### A crystal with a chosen minimum direct gap among crystals of three elements

Target: a minimum direct gap of 2.45 eV, within 0.09 eV. The candidates are 12 crystals of three elements. Their minimum direct gap is calculated one by one with r2SCAN+D3(BJ)-ATM in the unnamed code. The table below shows the mean nearest-neighbour distance for each candidate. These values come from earlier calculations.

```
candidate         structure  mean nearest-neighbour distance (Å)
In4SbP3               P-43m                               2.5998
Mg3CdTe4              P-4m2                               2.7898
ZrHf2Se6              P-31m                               2.6718
Ga3Sb2P                Imm2                               2.4546
Zn3CdS4               P-43m                               2.3601
LaNbO4                P-4m2                               2.1532
Na5LiC6                Imm2                               1.8882
CsTaO3     cubic perovskite                               2.2216
Al3AsP2                Imm2                               2.3765
Zn2SeS                 P3m1                               2.3644
MgZnO2               Pmc2_1                               1.9595
TaPBr8                 P2/m                               2.4819
```

Among crystals of three elements, a larger mean nearest-neighbour distance mostly goes with a smaller minimum direct gap. Earlier results show this. The choice of candidate follows from it.

The search starts with Zn3CdS4. The result is 2.34 eV.

That is too low. The next candidate has a smaller mean nearest-neighbour distance. It is CsTaO3, with a mean nearest-neighbour distance of 2.2216 Å. It gives 2.27 eV.

Against the rule of thumb, CsTaO3 moved the value away from the target. The mean nearest-neighbour distance does not settle everything. The search carries on. Since the value is too low, the search moves to a smaller mean nearest-neighbour distance and takes LaNbO4 (2.1532 Å), which yields 2.42 eV.

The match is found. The search ends here, after three runs.